The biaxial strain in its plane is varied until the film height of WMoO6 (single layer) lies within 0.01 Å of 6.21 Å. The film height is obtained with PBEsol in SIESTA 5.4.2. Only the settings -2, -1, 0, +1 and +2 % are available for calculation.

The first run, at +1 %, gives 6.28 Å.

The value lies too high. To find which way to go, the next run is at 0 %, and it gives 6.34 Å.

A linear estimate from the last two runs places the target near +2.2 %. The run at +2 %, the nearest available setting, gives 6.21 Å.

This is within the tolerance. The search is complete.

The table below lists all runs described above in the order in which they were made.

```
strain (%)  height (Å)
1                 6.28
0                 6.34
2                 6.21
```